From a set of 11 crystals that contain sodium, a crystal with a band gap of 1.956 eV (tolerance 0.100 eV) is sought. The calculations are carried out with revTPSS in VASP, for one candidate at a time. The crystal structures had been relaxed with PBEsol before these calculations were performed. The following table lists the candidates together with their mean atomic mass, which is already known.

| candidate | structure | mean atomic mass (u) |
|---|---|---|
| K2NaBiF6 | P4/mmm | 42.4 |
| NaLaTaRuO6 | F-43m | 54.0 |
| Na4AgCl5 | Immm | 37.7 |
| Na2GeO3 | Cmc2_1 | 27.8 |
| NaPd2O3 | R-3m | 47.3 |
| NaSi2N3 | Cmc2_1 | 20.2 |
| Na3ScIn2S6 | C2/m | 44.7 |
| CsNaH2 | R-3m | 39.5 |
| Na3AsSe4 | P-42_1c | 57.5 |
| NaLuHf2O6 | Pmm2 | 65.1 |
| NaLaTaAlO6 | F-43m | 46.6 |

Earlier results for crystals that contain sodium show that those with a higher mean atomic mass mostly have a smaller band gap. This trend guides the choice of the next candidate.

The search begins with NaLaTaRuO6, for which the calculated band gap is 0.000 eV. With the value too low, CsNaH2 is chosen next for its lower mean atomic mass of 39.5 u. The calculation returns 2.536 eV. A straight line through the last two results puts the target at a mean atomic mass of about 42.8 u. Among the remaining candidates, K2NaBiF6 comes nearest, with 42.4 u, and it gives 3.457 eV. For K2NaBiF6 the value moved in the wrong direction. This indicates that the mean atomic mass does not fully determine the result, and the search goes on. With the value too high, NaPd2O3 is chosen next for its higher mean atomic mass of 47.3 u. The calculation returns 0.183 eV. The straight line defined by the last two results meets the target at a mean atomic mass of approximately 44.6 u. The next calculation is therefore for Na3ScIn2S6, whose mean atomic mass of 44.7 u is the closest available, and it gives 2.022 eV. With this result inside the tolerance, the crystal sought has been found after five runs.